## CuAsS (Pnma): the biaxial strain in the (010) plane required for a prescribed strain normal to the plane

The aim was to find the biaxial strain in the (010) plane that brings the strain normal to the plane of CuAsS (Pnma) to -0.86 %, within a tolerance of 0.09 %, on the basis of PBE calculations carried out in GPAW. Runs can be carried out only at -1, -0.5, +0.5 and +1 %, with no intermediate settings.

The first run, at -0.5 %, gives 0.45 %. So far the value is too high. It is known that a crystal that is stretched in a plane usually gets thinner across it, and the search therefore continues with +1 %, for which we obtain -0.83 %. The value is within the tolerance, which ends the search.